The task: find the strain along [001] under uniaxial stress at which the band gap of InP (zinc blende) comes to 1.90 eV, within 0.01 eV. The runs use PBE0 in PySCF. Each crystal structure was first relaxed with PBEsol, then used in these calculations. The choice of settings is fixed. Calculations can be done at 0, +0.8, +1.6 and +2.4 %, and at no other values.

First try: 0 %. This gives 2.01 eV. The first run used the setting at one end of the range. Its result was too high. Only settings on one side remain, so +1.6 % comes next. It gives 1.93 eV. A straight line through the last two runs reaches the target near +2.20 %. The closest available setting is +2.4 %. It gives 1.90 eV. The result matches 1.90 eV within the tolerance. We stop here.